We now seek, among 9 crystals of space group C2, a crystal with a minimum direct gap of 2.59 eV, allowing 0.09 eV. The minimum direct gap is obtained with PBEsol+D3(BJ) in GPAW 26.7.0 for one candidate after another. The crystal structures had been relaxed beforehand with another method, r2SCAN.

For every candidate the mean atomic mass is already known, and the table below lists it.

| candidate | mean atomic mass (u) |
|---|---|
| ZnGa4CdSe8 | 77.75 |
| ZnIn4CdSe8 | 90.63 |
| Cu5Au3O4 | 81.05 |
| ZnAl4CdSe8 | 65.53 |
| GeSnO4 | 42.56 |
| Si3GeO8 | 23.74 |
| Li3Cu5O4 | 33.55 |
| Tl3Cu5O4 | 82.91 |
| Cu5Ag3O4 | 58.78 |

Earlier results for crystals of space group C2 show that those with a higher mean atomic mass mostly have a smaller minimum direct gap. This guides the choice of the next candidate. For ZnIn4CdSe8, the first candidate, the calculation gives a minimum direct gap of 0.90 eV. To bring the value up, we move to a lower mean atomic mass and take Cu5Ag3O4, at 58.78 u. The calculation gives 0.30 eV. Contrary to the rule of thumb, Cu5Ag3O4 lies further from the target. Evidently the mean atomic mass is not the whole story, and we continue. To bring the value up, we move to a lower mean atomic mass and take Si3GeO8, at 23.74 u. The calculation gives 4.88 eV. The two latest results, taken on a straight line, point to a mean atomic mass of roughly 41.26 u. We choose GeSnO4, whose mean atomic mass of 42.56 u is the nearest remaining, and obtain 2.62 eV. This crystal is therefore the one we were looking for.